The question was which of 10 crystals that contain carbon reaches an elastic constant C11 of 303 GPa within 10 GPa, and we answered it by calculating one candidate at a time with PET-OMat-S in UPET. The formation energy of every candidate is available from earlier calculations and is collected here.

| candidate | formation energy (eV/atom) |
|---|---|
| Ga2CS (P6_3/mmc) | 0.320 |
| Sc5C3N (P6_3mc) | −0.680 |
| VWC2 (P3m1) | 0.260 |
| TiNbWC2 (R3m) | −0.503 |
| Si4GeC3 (P-4m2) | 0.063 |
| Zr2HfC (P6_3/mmc) | −0.457 |
| TaSnPbC (P3m1) | 0.706 |
| CrAlMoC (P6_3mc) | −0.201 |
| Sc2Cu3Ru3C2 (P-4m2) | −0.087 |
| HfTi6C7 (R-3m) | −0.864 |

For crystals that contain carbon, earlier results show a lower elastic constant C11 mostly where the formation energy is higher, so this trend guides the search.

Starting with Si4GeC3, we obtain 258 GPa. The result is under the target, so the next choice was CrAlMoC, with its lower formation energy of −0.201 eV/atom. It gives 303 GPa. The result falls within the tolerance, so this is the crystal the search was looking for.